### Finding the biaxial strain in its plane that gives BiSb3Te2Se4 (single layer) a chosen electron affinity

We want to find the biaxial strain in its plane at which BiSb3Te2Se4 (single layer) has an electron affinity of 4.970 eV, within 0.020 eV. To find it, we use calculations with r2SCAN+rVV10, carried out in VASP 6.6.1. The crystal structures were relaxed beforehand with PBE, a different method from the one used for these values. Calculations are available only at the following settings: -1.6, -0.8, 0, +0.8 and +1.6 %.

We start at 0 % and obtain 4.774 eV.

This lies below the target. To learn which way the value moves, we add a run at −1.6 %, and it gives 4.568 eV.

If we draw a straight line through the last two results, it meets the target near +1.52 %. We run at +1.6 %, the closest setting available, and obtain 4.958 eV.

That is close enough to 4.970 eV, and the search stops after three runs.